Using VASP with PBE, we search for the biaxial strain in the (0001) plane at which the mean nearest-neighbour distance of Ag2BrCl (R-3m) equals 2.8638 Å within 0.0020 Å. The set of available settings is limited to -3, -1.5, 0, +1.5 and +3 %.

The first run, at -1.5 %, gives 2.8374 Å. The current value is too low, and stretching a crystal usually moves its atoms apart. This points towards 0 %, where the result is 2.8452 Å. From a straight line through the two most recent points, the target lies near +3.6 %. At +3 %, the nearest available setting, the result is 2.8637 Å. This is within the tolerance, so the search stops here.